Runs with mBJ in VASP 6.6.1 are used to find the strain along [100] under uniaxial stress at which GeSnO4 (Pmn2_1) reaches a minimum direct gap of 2.636 eV. A deviation of up to 0.010 eV is accepted. These calculations start from structures relaxed with PBEsol. Calculations are available only at -2, -1, 0, +1 and +2 %.

The search starts at 0 %. The result is 2.752 eV. The target is lower than this. To learn which way to go, a second run is made at +2 %. It yields 2.607 eV. The target lies between the results at 0 % and +2 %. The next run is at +1 %, between the two. It gives 2.679 eV. The search ends without a match. The results for the adjacent settings +1 % and +2 % bracket the target of 2.636 eV. Both miss the tolerance. The nearer result is 2.607 eV, from +2 %. A straight line between them crosses the target at about +1.6 %.

The runs described above are listed below in the order in which they were made.

```
strain (%)  minimum direct gap (eV)
0                             2.752
2                             2.607
1                             2.679
```